At which biaxial strain in the (0001) plane does the density of ScGe2SbTe5 (P3m1) come to 5.818 g/cm³, within 0.010 g/cm³? We settle this by calculations with rVV10 in Quantum ESPRESSO 7.5. Calculations are available only at the following settings: -2.4, -1.6, -0.8 and 0 %.

We begin at 0 % and obtain 5.739 g/cm³. The value so far is too low. Since stretching a crystal usually lowers its density, the next setting to try is −1.6 %, which gives 5.849 g/cm³. A straight line through the last two runs reaches the target at about −1.15 %. The nearest available setting is −0.8 %, which gives 5.794 g/cm³. Between −1.6 % and −0.8 % the result passes through 5.818 g/cm³, but no available setting lies close enough to it. The best we can offer is −0.8 %, which gives 5.794 g/cm³. If the results change linearly between the two settings, the target would be met at about −1.15 %.